Matching a desired band gap within crystals of space group Pmmm that contain nitrogen

The aim is to identify, from 10 crystals of space group Pmmm that contain nitrogen, a crystal whose band gap equals 0.92 eV with a tolerance of 0.05 eV. Candidates are calculated one after another with r2SCAN in GPAW. Earlier calculations provide the formation energy for every candidate, as summarised in the following table.

```
candidate  formation energy (eV/atom)
Y3ScIn2N6                       -1.28
YScAl2N4                        -1.38
Ti2NbN3                         -1.66
Y3ScAl2N6                       -1.47
Zr5TiN6                         -1.92
ZrHf3C3N                        -1.38
Sc3AlN4                         -1.90
YAl3N4                          -1.26
HfTi3C2N2                       -1.49
YSc5N6                          -2.12
```

Among crystals of space group Pmmm that contain nitrogen, previous calculations show that a higher formation energy generally accompanies a larger band gap. The selection is informed by this correlation.

1. The initial calculation, for HfTi3C2N2, returns a band gap of 0.00 eV.
2. With the value too low, a higher formation energy is sought, and YAl3N4 (-1.26 eV/atom) is selected. It returns 2.14 eV.
3. The result is above the target, so Y3ScAl2N6, with a lower formation energy of -1.47 eV/atom, is calculated next and gives 0.91 eV.

After three runs, Y3ScAl2N6 is found to give 0.91 eV, within tolerance of the target.